# Finding the thickness of a film with (001) faces that gives BaSe (rock salt) a desired electron affinity

Calculations with HSE06+D3(BJ) in VASP 6.6.1 are used to determine the thickness of a film with (001) faces at which BaSe (rock salt) reaches an electron affinity of 2.03 eV, allowing a deviation of 0.02 eV. The calculations start from crystal structures that had already been relaxed with PBEsol. Calculations are available only at 6.6, 9.9, 13.1 and 16.4 Å, so the answer can be given only in terms of these settings.

The first setting tried is 13.1 Å, which gives 2.09 eV. With the value too high and only one point available, it is unclear which way the setting should move, so a further run is made at 9.9 Å, where the result is 2.03 eV. With this value inside the tolerance, the search is complete, having taken two runs in total.